Objective: find the share of Mg replaced by Be at which the isotopically pure lattice thermal conductivity at 300 K of MgSe (zinc blende) reaches 15.43 W/(m K) within 1.00 W/(m K). Each run is a PET-OMAD-S calculation in UPET 0.3.1. Runs are available only at the following settings: 0, 25, 50, 75 and 100 %.

First run: setting 100 %, result 240.97 W/(m K). Run 1 was made at an extreme setting, and its result was too high. The search therefore continues on one side only, with 50 %. Result: 26.03 W/(m K). The target has not yet been reached in the direction of the last step, so the setting is moved further, to 0 %. Result: 12.40 W/(m K). A setting between 0 % and 50 % is required, so the next run is at 25 %. The value obtained is 15.57 W/(m K). This meets the target within the tolerance, which concludes the search.